The exercise asked at which biaxial strain in the (100) plane the band gap of WO3 (P2_1/c) reached 1.4 eV, within 0.1 eV. Calculations with r2SCAN+rVV10 in VASP were used to answer it. We took the crystal structures as previously relaxed with PBEsol. Runs could be carried out only at -3, 0, +1.5 and +3 %, so the search was restricted to these settings.

We began at 0 % and obtained 1.7 eV. Too high, but one run alone did not reveal which way to move. A run at +1.5 % followed and gave 1.6 eV. According to a straight line through the two latest points, the target lay near +4.5 %. A run at +3 %, as close to this as possible, gave 1.4 eV. The result was close enough to 1.4 eV, within the tolerance, and the search stopped here.

All runs from this exercise are collected in the following table in the order in which they were made.

```
strain (%)  band gap (eV)
0                     1.7
1.5                   1.6
3                     1.4
```